Goal: find the biaxial strain in the (010) plane at which the volume per atom of CoNi3Si4 (Pm) reaches 12.14 Å³, within 0.01 Å³. We run PBE calculations in VASP. The only settings we can calculate are 0, +1.5, +3 and +4.5 %.

We start at 0 % and get 12.10 Å³. The current value is too low. Because stretching a crystal usually gives it more volume, the search continues with +1.5 % and gets 12.14 Å³. This meets the target of 12.14 Å³, so no further runs are needed.